Tuning the density of AlAs (rock salt) by share of Al replaced by Ga

Goal: the share of Al replaced by Ga at which the density of AlAs (rock salt) reaches 4.917 g/cm³, within 0.090 g/cm³. Calculations use PBEsol in the unnamed code. Calculations can be done for 0, 25, 50, 75 and 100 % and for no other settings.

At 100 %, the first calculation gives 6.445 g/cm³. Run one was at an extreme setting. The value was above the target. Only one direction is left to search. 50 % was tried next. Result: 5.572 g/cm³. The change was in the right direction. A further step to 25 % gives 5.129 g/cm³. Not far enough yet. Going on to 0 % gives 4.683 g/cm³. The target of 4.917 g/cm³ is not met by any setting. It lies between the results for 0 % and 25 %. Both miss the tolerance. 25 % gives the closest value, 5.129 g/cm³. Interpolation suggests about 13 %.

Each run from the steps above is listed here. The order is the order of the runs.

```
share replaced (%)  density (g/cm³)
100                           6.445
50                            5.572
25                            5.129
0                             4.683
```